This search determines the biaxial strain in the (001) plane that gives AgAu2 (Immm) a mean nearest-neighbour distance of 2.76 Å within 0.01 Å. Each run is an LDA calculation in SIESTA. The available settings are limited to -4.5, -3, -1.5 and 0 %.

At 0 %, the first calculation gives 2.84 Å.
So far the result is too high. It is known that stretching a crystal usually moves its atoms apart. This points to -3 % as the next setting, and it gives 2.75 Å.
This run is within the tolerance. No further settings are tried.